At which biaxial strain in the (0001) plane does the maximum zone-centre phonon frequency without LO shift of ZrNbN2 (P-6m2) come to 643 cm⁻¹, within 1 cm⁻¹? Calculations with PBEsol, carried out in VASP 6.6.1, are used to answer this. Runs are possible at -1, -0.5, 0, +0.5 and +1 %, and at no intermediate or other setting.

The initial calculation at 0 % yields 650 cm⁻¹. The value is too high, and with only one run the direction is undetermined. The second run, at +1 %, gives 644 cm⁻¹. This result is acceptable within the tolerance, which ends the search.